# Selecting from crystals of space group P6/mmm that contain silver by bulk modulus

Among 11 crystals of space group P6/mmm that contain silver, we seek one whose bulk modulus is 51 GPa, to within 3 GPa. Runs in UPET 0.3.1 with PET-OMat-S give the bulk modulus candidate by candidate.

Earlier calculations supply the mean nearest-neighbour distances listed here for all candidates.

| candidate | mean nearest-neighbour distance (Å) |
|---|---|
| YAl3Ag2 | 2.7337 |
| Li2Ag | 2.6611 |
| CeCo3Ag2 | 2.6673 |
| ThAg2 | 2.9806 |
| CaAg3Pt2 | 2.8271 |
| ThLaAg4 | 2.9819 |
| LaAg2 | 2.9876 |
| EuCo3Ag2 | 2.6733 |
| ZrAg3B2 | 2.4383 |
| TmCo3Ag2 | 2.6210 |
| LuCo3Ag2 | 2.6130 |

Earlier results for crystals of space group P6/mmm that contain silver show a trend: as the mean nearest-neighbour distance grows, the bulk modulus mostly falls. This trend steers the choice of the next candidate.

The candidate TmCo3Ag2 goes first and gives 119 GPa. The value is too high. Next comes LaAg2, with a larger mean nearest-neighbour distance of 2.9876 Å, and it gives 50 GPa. That is within the tolerance, so this crystal is the one sought. The search stops here.